### On the pressure required for a given minimum direct gap of ZnCdSeS (P3m1)

This section seeks the pressure that brings the minimum direct gap of ZnCdSeS (P3m1) to 0.53 eV within 0.01 eV, using a series of LDA calculations in CP2K. The set of settings at which calculations were possible is limited to 0, 2, 4 and 6 GPa.

Calculated at 0 GPa, the value is 0.49 eV.
A value that is too low at an extreme setting leaves only one direction open. Accordingly, 2 GPa was examined next, and it gave 0.54 eV.
The result is therefore within the tolerance, and the search concludes.